Worked example: choosing among crystals of space group Imm2 by volume per atom

We want to find, among 10 crystals of space group Imm2, a crystal with a volume per atom of 27.7 Å³, allowing 0.7 Å³ either way. The volume per atom is calculated one candidate after another with PBEsol in VASP 6.6.1.

Each candidate is listed below together with its mean atomic mass, which is known beforehand.

| candidate | mean atomic mass (u) |
|---|---|
| Al2Ga3Sb5 | 87.19 |
| ZrHfSi2O8 | 37.82 |
| BaSrTi2O6 | 41.67 |
| CuIrF8 | 40.77 |
| NaLi3AgBr2Cl3 | 41.78 |
| Co2NiCu | 60.03 |
| Mg3Zn4Se4S3 | 53.32 |
| V4Co4N | 50.39 |
| Ca6SiGeO2 | 37.32 |
| Hg5Te2Se2S | 144.82 |

Earlier results for crystals of space group Imm2 show that those with a higher mean atomic mass mostly have a larger volume per atom, and we use this to guide the choice among the candidates.

The first candidate is Co2NiCu, and its volume per atom comes out as 10.6 Å³. That falls short, so we pick a candidate with a higher mean atomic mass, namely Hg5Te2Se2S (144.82 u), which yields 30.4 Å³. We are above the target and therefore move to a lower mean atomic mass. For Al2Ga3Sb5, at 87.19 u, we find 28.9 Å³. Having completed three runs, we can state the outcome of the exercise. The rule of the search, read against the results obtained, requires a mean atomic mass between 60.03 u and 87.19 u if the crystal is to reach 27.7 Å³. Since none of the remaining candidates has a mean atomic mass in that range, the search stops here without a match, the nearest result being 28.9 Å³ for Al2Ga3Sb5.